The search covers 17 crystals that contain phosphorus. The goal is a minimum direct gap within 0.1 eV of 2.3 eV, computed with G0W0@PBE in VASP for one candidate after another. Structure relaxation had been done beforehand with PBE. Known values of mean atomic mass for all candidates:

```
candidate          mean atomic mass (u)
Al4As3P (R3m)                      45.5
Ga5As4P (I-4)                      67.9
Ga5As2P3 (R3m)                     59.1
AlGa3As2P2 (Pmm2)                  56.0
AlGaInP3 (P3m1)                    50.7
Y3BePS4 (P-43m)                    48.3
AlGa3As2P2 (Amm2)                  56.0
GaIn2AsP2 (P3m1)                   72.7
Ti2AlPt2P (R3m)                    90.6
Sc2BeP2S (P-6m2)                   32.2
AlGaInP3 (Cm)                      50.7
CoAsP (P2_1)                       54.9
Ga3AsP2 (Imm2)                     57.7
Ga3InP4 (R3m)                      56.0
BaLiP (P-6m2)                      58.4
LaZnPO (P4/nmm)                    62.8
AlInP2 (P-4m2)                     50.9
```

Earlier calculations on crystals that contain phosphorus show mean atomic masses and minimum direct gaps mostly moving in opposite directions: a higher mean atomic mass tends to come with a smaller minimum direct gap. The search relies on this.

For Ga3InP4, the first candidate, the calculated minimum direct gap is 1.7 eV. The last result is below the target, so Al4As3P follows, whose mean atomic mass of 45.5 u is lower. It yields 2.8 eV. To bring the value down, the next choice has a higher mean atomic mass: CoAsP, with 54.9 u, giving 0.9 eV. By a linear estimate, the target corresponds to a mean atomic mass of about 48.0 u. The next candidate is Y3BePS4, nearest at 48.3 u, which gives 2.7 eV. The last result is above the target, so AlInP2 follows, whose mean atomic mass of 50.9 u is higher. It yields 2.3 eV. This crystal is the one that was looked for, so the search ends after five runs.